Calculations with r2SCAN in the unnamed plane-wave code, done for one candidate at a time, are used to find which of 12 crystals that contain molybdenum has a formation energy of -2.538 eV/atom, within 0.100 eV/atom.

Below, each candidate appears with its known mean atomic mass.

```
candidate  structure  mean atomic mass (u)
NbWMo2          P2/m                117.16
V3MoO8          C2/m                 31.40
ZrHfMo2N4       P2/m                 64.71
RuMo3N4        P-6m2                 55.62
WMo2           P-3m1                125.25
CsScWMoO8       P3m1                 48.80
ReMoO6        P42_12                 47.27
Ti2AlMo       P4/mmm                 54.67
Ta2MoO8         Cmm2                 53.26
TiMoN           Imma                 52.61
Ti2Mo5          C2/m                 82.21
NbPt2Mo5       P-4m2                120.35
```

Earlier results for crystals that contain molybdenum show that those with a higher mean atomic mass mostly also have a higher formation energy. This guides the choice of candidates. Starting with NbWMo2, the calculation gives -0.068 eV/atom. The next candidate, ReMoO6, has a lower mean atomic mass (47.27 u), as the last result was too high. It gives -1.886 eV/atom. This is too high, so a crystal with a lower mean atomic mass comes next: V3MoO8, whose mean atomic mass is 31.40 u. It gives -2.497 eV/atom. With this crystal found, the search is complete after three runs.